This search looks for a crystal with a formation energy of −0.3442 eV/atom, within 0.0600 eV/atom, among 13 crystals that contain niobium. Each candidate in turn gets a PBEsol calculation in the unnamed code.

The mean atomic mass of each candidate is already known and appears in the table below.

| candidate | structure | mean atomic mass (u) |
|---|---|---|
| Nb2GaC | P6_3/mmc | 66.89 |
| MgNbMo2 | P2/m | 77.28 |
| Nb7W | I4/mmm | 104.27 |
| BaSrNb6O12 | R3m | 48.72 |
| LaNbS4 | C2/c | 60.01 |
| ZrNb2RuN4 | P-6m2 | 54.27 |
| TiNbN2 | Pmm2 | 42.20 |
| Ta2NbP3 | P-62c | 91.29 |
| Ta2NbPSe10 | Pmm2 | 91.11 |
| Nb3Si | P4_2/n | 76.70 |
| Zr2NbSiN2 | Cm | 55.24 |
| NbAlC | P4/nmm | 43.97 |
| NbVC2 | P4/mmm | 41.97 |

For crystals that contain niobium, earlier results indicate that the mean atomic mass and the formation energy mostly rise together. The search therefore picks candidates by their mean atomic mass.

1. First, we calculate ZrNb2RuN4 and obtain −0.8398 eV/atom.
2. To bring the result up toward the target, we choose a higher mean atomic mass: Nb2GaC with 66.89 u, giving −0.6167 eV/atom.
3. The last two results suggest, by a linear estimate, a mean atomic mass of about 82.30 u, so the next candidate is MgNbMo2 (77.28 u). Its result is 0.2359 eV/atom.
4. We next calculate Nb3Si, whose mean atomic mass of 76.70 u lies nearest to the estimate of about 70.21 u from a straight line through the last two results. It gives −0.4728 eV/atom.

Based on the completed runs and the rule that guides the search, the wanted crystal should show mean atomic mass between 76.70 u and 77.28 u. None of the untried candidates lies in that window, so the search closes here. The nearest value belongs to Nb3Si, which gives −0.4728 eV/atom.